This entry finds the biaxial strain in the (001) plane at which the minimum direct gap of Pb4SeS3 (Cmmm) reaches 0.492 eV, within 0.007 eV. Calculations with PBE in the unnamed code supply each value. Only the settings -1.5, 0, +1.5 and +3 % are available for this search.

At 0 %, the first calculation gives 0.424 eV. The result lies below the target. A second run at −1.5 % shows the direction and gives 0.347 eV. By a linear estimate from the last two runs, the target lies at about +1.3 %. At the nearest setting, +1.5 %, the result is 0.471 eV. The last step moved the right way but not far enough, so the next run goes further, to +3 %. It gives 0.490 eV. With this result inside the tolerance, the search concludes after four runs.